**Selecting crystals that contain sulfur by their density: a worked example**

The question is which of 10 crystals that contain sulfur reaches a density of 6.4 g/cm³, to within 0.1 g/cm³. Each candidate is calculated separately with rev-vdW-DF2, using VASP. The mean atomic mass is known for all candidates and is given below.

| candidate | structure | mean atomic mass (u) |
|---|---|---|
| Ga2NiS4 | P-3m1 | 46.6 |
| Mo4Te5SeS2 | Cm | 97.1 |
| ZnIn2S4 | R3m | 60.5 |
| Ge2SeS | Pmn2_1 | 64.1 |
| Mo4TeSe4S3 | Pm | 77.0 |
| HfS2 | P2_1/m | 80.9 |
| Ge8TeSe3S4 | Cm | 67.1 |
| PtSnSe3S | P3m1 | 97.1 |
| MoSnTe2S2 | P3m1 | 89.0 |
| NbFeS4 | P-6m2 | 46.2 |

For crystals that contain sulfur, earlier results give a useful rule: when the mean atomic mass is higher, the density is mostly higher too. The choice below follows this rule.

First, PtSnSe3S is calculated. The result is a density of 7.1 g/cm³. The value exceeds the target, so a crystal with a lower mean atomic mass comes next. For HfS2, with 80.9 u, the result is 6.8 g/cm³. From the last two results, a straight line points to a mean atomic mass near 59.3 u. ZnIn2S4 is nearest among those left, with 60.5 u, and gives 4.3 g/cm³. Linear estimate: a mean atomic mass of about 77.6 u. Nearest candidate left: Mo4TeSe4S3, with 77.0 u. Result: 6.4 g/cm³. This crystal meets the target of 6.4 g/cm³ within the tolerance. The search ends here, after four runs.